### A prescribed mean nearest-neighbour distance for Zn3CdS4 (P3m1) and the strain along [0001] under uniaxial stress required to reach it

The aim is to find the strain along [0001] under uniaxial stress that brings the mean nearest-neighbour distance of Zn3CdS4 (P3m1) to 2.4012 Å, within 0.0010 Å. This is done by a sequence of calculations with MACE-MPA-0 in MACE. The settings open to calculation are restricted to 0, +0.8, +1.6 and +2.4 %.

The first run, at 0 %, gives 2.3792 Å.

The value obtained so far is too low. Since stretching a crystal usually moves its atoms apart, the next run is made at +0.8 %, which gives 2.3858 Å.

If the last two runs are joined by a straight line, the target is reached at about +2.67 %. The nearest setting that can be used is +2.4 %, where the value is 2.4006 Å.

This is within the tolerance, and the search ends.